**Finding the pressure at which LaS (rock salt) reaches a target mean nearest-neighbour distance**

Using the unnamed code with r2SCAN, the search determines the pressure at which the mean nearest-neighbour distance of LaS (rock salt) equals 2.922 Å, within a tolerance of 0.001 Å. Runs are possible only at the following settings: 0, 0.5, 1, 1.5 and 2 GPa.

The search begins at 1.5 GPa, where the calculation gives 2.927 Å. The value obtained so far is too high. Because pressure usually brings the atoms closer together, the search moves to 2 GPa, which gives 2.922 Å. With this, the target of 2.922 Å is met within the tolerance, and no further runs are needed.